A screen of crystals that contain titanium for a given effective hole mass

This record asks which of 13 crystals that contain titanium has an effective hole mass of 1.16 mₑ, to within 0.04 mₑ. The effective hole mass is calculated for one candidate at a time with vdW-DF-cx in SIESTA.

Values of band gap from earlier calculations are listed for every candidate below.

| candidate | structure | band gap (eV) |
|---|---|---|
| LiTiAlPd | F-43m | 0.78 |
| TiSiC2 | P-4m2 | 0.31 |
| Hf3TiO8 | I-42m | 3.37 |
| TiMnIr2Br12 | C2 | 0.47 |
| BaSrHfTiO6 | Pmmm | 2.36 |
| Hf2TiSi3C6 | P31m | 1.08 |
| TiBN2Cl | I-4m2 | 1.27 |
| Ti2GeO6 | C222 | 3.75 |
| TiO2 | I4_1/amd | 2.04 |
| Sr2TiO4 | I4/mmm | 2.00 |
| BaTiO3 | R3m | 2.24 |
| ZrTi3N4Cl4 | Cmm2 | 0.80 |
| Li2TiWO6 | R3 | 2.82 |

Earlier results for crystals that contain titanium show that those with a larger band gap mostly have a larger effective hole mass, and this guided the choice of candidates.

First candidate: ZrTi3N4Cl4, 0.37 mₑ. As the result falls short of the target, the next candidate has a larger band gap. BaSrHfTiO6 (2.36 eV) yields 1.21 mₑ. Taking the last two results as points on a straight line places the target at a band gap near 2.27 eV. With 2.24 eV, BaTiO3 is the nearest remaining candidate. It gives 1.15 mₑ. As this is close enough to the target of 1.16 mₑ, no further crystals were examined.